Objective: the biaxial strain in the (001) plane at which Au (fcc) has a density of 19.199 g/cm³, to within 0.005 g/cm³. Method: PBEsol as implemented in VASP. Calculations are available only at the following settings: -0.8, 0, +0.8 and +1.6 %.

The search starts at 0 %, giving 19.257 g/cm³. It is known that stretching a crystal usually lowers its density. As the value so far is too high, the search moves to +1.6 %, which gives 19.202 g/cm³. This meets the target of 19.199 g/cm³ within tolerance, and the search stops.